## TaCrC2 (P-6m2): finding the pressure that gives the wanted lattice parameter a

At which pressure does the lattice parameter a of TaCrC2 (P-6m2) come to 3.517 Å, within 0.004 Å? We run PBE calculations in CP2K 2026.2 to find out. At present the workflow accepts just the settings 0, 5, 10 and 20 GPa.

The first run, at 20 GPa, gives 3.478 Å. The current value is too low, and pressure usually shortens the lattice parameters. The next run therefore uses 5 GPa and returns 3.543 Å.

By a linear estimate, the target lies at about 11.0 GPa. The run at 10 GPa, the nearest available setting, gives 3.520 Å. This is within the tolerance, so the search ends.